# Matching a required formation energy within crystals that contain germanium

Sought: one of 11 crystals that contain germanium with a formation energy of -0.485 eV/atom, within 0.030 eV/atom. Candidates are calculated one at a time with SevenNet-0 in SevenNet 0.13.0. For each candidate, the volume per atom from earlier calculations is:

```
candidate,volume per atom (Å³)
Ge2Sn2TeSe3 (P4/mmm),26.48
ZrSiGeSnO8 (I-4m2),11.69
Hf3Fe3Ge2Pb (P-62m),16.53
Si7Ge4Sn (Cm),22.56
Ge2SnO3 (I4/mmm),17.15
Ti2Si3Ge (C2),14.69
PdPt2RuGe4 (Pm),16.54
Ge3Sb2Te3Se3 (C2/m),28.81
TaGe (rock salt),17.37
Si3Ge3N8 (R3),10.61
TiGe2 (Fddd),16.16
```

Among crystals that contain germanium, those with a larger volume per atom have mostly had a higher formation energy in earlier results, and the search uses this.

TaGe is calculated first and gives -0.136 eV/atom. The value lies above the target, so TiGe2 is chosen for its smaller volume per atom, 16.16 Å³. It yields -0.470 eV/atom. This meets the target within the tolerance, so the search ends here with this crystal.